CaMgH4 (P2_1/m): finding the right biaxial strain in the (010) plane for a target mean nearest-neighbour distance

Take CaMgH4 (P2_1/m). Which biaxial strain in the (010) plane gives it a mean nearest-neighbour distance of 2.009 Å, to within 0.001 Å? We'll find out by running PBE in VASP. The choices are -2.25, -1.5, -0.75 and 0 %. Those are the only settings we can run.

Let's begin at -2.25 %. We get 1.994 Å.
The last value was too low. We know stretching a crystal usually moves its atoms apart. That tells us the side to search. -1.5 % is next, and it gives 2.002 Å.
Put a straight line through those two points. The target sits at roughly -0.84 %. We run -0.75 %, the nearest setting, and get 2.009 Å.
That is within the tolerance. We stop here.